Search log for CdTe (zinc blende): which strain along [110] under uniaxial stress gives a transverse strain of 0.517 %, with a tolerance of 0.050 %? Each point is a PBEsol calculation in VASP. Of all possible settings, only -1.6, -0.8, +0.8 and +1.6 % can be used in a run.

A first run is made at +1.6 % and gives −0.551 %. Because a crystal that is stretched in one direction usually shrinks across it, a value that is too low means stepping toward +0.8 %. Result: −0.275 %. From the last two runs, a linear estimate gives roughly −1.50 %. The closest setting that can be run is −1.6 %, and it yields 0.538 %. That is within tolerance, so the search stops here.